Worked example: the biaxial strain in the (0001) plane at which HfVSe4 (P-3m1) reaches a given volume per atom

Here the biaxial strain in the (0001) plane is varied until the volume per atom of HfVSe4 (P-3m1) lies within 0.1 Å³ of 21.2 Å³. Every run uses PBE+D3(BJ) and the program VASP. Only the settings -2, -1, 0, +1 and +2 % can be computed. Intermediate values are not available.

At 0 % the calculation gives 21.5 Å³. As the current value is too high and stretching a crystal usually gives it more volume, the search moves to −1 %. This gives 21.2 Å³. This meets the target of 21.2 Å³ within the tolerance, and the search ends after two runs.